## Which of the films that contain phosphorus has the required surface energy

Target: a surface energy of 2.285 J/m², within 0.060 J/m². Candidates: 10 films that contain phosphorus. Method: r2SCAN+D3(BJ)-ATM in the unnamed plane-wave code, one crystal per run. From earlier calculations, the mean nearest-neighbour distance of each candidate is already known:

```
candidate,crystal structure,film,mean nearest-neighbour distance (Å)
ZnAlPS(11-20),R3m,5.7 Å,2.277
In4AsP3(11-20),P3m1,6.3 Å,2.538
RuPSe(010),P2_1/c,8.9 Å,2.318
Sr2ZnAsP(110),Cmc2_1,16.3 Å,2.647
Nb2AsP(010),Pc,14.3 Å,2.521
BaNaP(10-10),P-62m,13.6 Å,3.032
SrCaZn4P4(010),C2/m,8.0 Å,2.480
GaIn4P5(11-20),R3m,6.1 Å,2.469
BP(11-20),R-3m,8.1 Å,1.812
AlGa3As2P2(010),Cm,5.9 Å,2.362
```

In earlier results for films that contain phosphorus, candidates with a larger mean nearest-neighbour distance mostly showed a lower surface energy. That trend guides the selection here.

Run 1: ZnAlPS(11-20), giving 0.957 J/m². The result falls short, so we pick BP(11-20), with a smaller mean nearest-neighbour distance of 1.812 Å. Its result is 2.301 J/m². This crystal meets the target of 2.285 J/m² within the tolerance, so it is the one we were looking for, found after two runs.